### Finding a target minimum direct gap among crystals that contain germanium

Among 11 crystals that contain germanium, we look for one whose minimum direct gap equals 4.67 eV within 0.10 eV. SIESTA calculates the minimum direct gap at the PBEsol+D3(BJ) level for one candidate at a time.

The following table gives the mean nearest-neighbour distance of the candidates, taken from earlier calculations.

\begin{tabular}{lrr}
\hline
candidate & structure & mean nearest-neighbour distance (Å) \\
\hline
MgGeO3 & R-3 & 1.910 \\
Si3GeO8 & Cmmm & 1.784 \\
ZnGeO3 & R-3 & 1.907 \\
ZnGeP2 & I-42d & 2.335 \\
Si2GeO6 & C222 & 1.633 \\
MgGeO3 & R-3c & 1.803 \\
MgGeO3 & C2/c & 1.815 \\
Mg2Ge & antifluorite & 2.736 \\
GeO2 & rutile & 1.898 \\
CdGeO3 & R-3 & 1.965 \\
GeSnO4 & Cmmm & 1.938 \\
\hline
\end{tabular}

For crystals that contain germanium, earlier results link a larger mean nearest-neighbour distance to a smaller minimum direct gap in most cases, and the search follows this trend.

The first candidate is Mg2Ge, with a minimum direct gap of 1.31 eV. To raise the value, we pick a crystal with a smaller mean nearest-neighbour distance, CdGeO3 at 1.965 Å. It gives 1.71 eV. That is too low, so the next candidate has a smaller mean nearest-neighbour distance: Si2GeO6, at 1.633 Å. It gives 4.62 eV. This crystal satisfies the target of 4.67 eV within the tolerance, and the search closes after three runs.